**Screening point defects in crystals that contain oxygen for a particular defect formation energy**

The task is to find, among 16 point defects in crystals that contain oxygen, one whose defect formation energy equals 2.49 eV to within 0.40 eV. Candidates are calculated one after another with SevenNet-l3i5+D3(BJ), using SevenNet.

The table below lists the candidates together with their outward shift of the neighbours, as obtained in earlier calculations.

```
candidate  crystal structure                                             defect  mean outward shift of neighbours (Å)
Ag2O                   Pn-3m                       Ag vacancy, cell of 23 atoms                                −0.435
HfTiPb2O6               Amm2                Hf-on-Pb antisite, cell of 30 atoms                                −0.311
GeSn3O8                 P2/m          O vacancy (site 1 of 4), cell of 23 atoms                                −0.021
LiMg6GaO8             P4/mmm         O vacancy (next to 6 Mg), cell of 31 atoms                                 0.014
GaInCu2O4               Pmma                       In vacancy, cell of 31 atoms                                 0.046
TiO2                    Pbcn                       Ti vacancy, cell of 23 atoms                                 0.092
SiO2                   I-42d                       Si vacancy, cell of 23 atoms                                −0.137
ZrTi3O8                   P1          O vacancy (site 6 of 8), cell of 23 atoms                                 0.067
Bi2SeO5                 Aem2          O vacancy (site 1 of 6), cell of 31 atoms                                −0.235
NaLiNb2O6                 R3                       Na vacancy, cell of 39 atoms                                 0.050
NaNO2                   Imm2                       Na vacancy, cell of 31 atoms                                 0.179
CaLi2SiO4              I-42m                       Ca vacancy, cell of 31 atoms                                 0.105
KCaCO3F                P-6m2                        O vacancy, cell of 27 atoms                                −0.206
MgSn2O3               P2_1/m         O vacancy (next to 4 Sn), cell of 23 atoms                                −0.074
ZrHf3O8                 Pmmm  Zr-on-Hf antisite (site 3 of 3), cell of 24 atoms                                 0.022
NbBO4               I4_1/amd                       Nb vacancy, cell of 35 atoms                                 0.088
```

Previous results for point defects in crystals that contain oxygen reveal that the outward shift of the neighbours and the defect formation energy tend to rise together, those with a larger outward shift of the neighbours mostly having a higher defect formation energy. This helps to narrow the search. Calculated first, the O vacancy in KCaCO3F has a defect formation energy of 4.52 eV. Too high, then. Moving to a smaller outward shift of the neighbours leads to the Hf-on-Pb antisite in HfTiPb2O6 (−0.311 Å), for which the calculation returns −2.34 eV. The target should lie near an outward shift of the neighbours of −0.237 Å, by a straight line through the last two results. The O vacancy in Bi2SeO5 has −0.235 Å, the nearest value left. The calculation gives 2.35 eV. This crystal fulfils the requirement, and no further candidates need to be examined.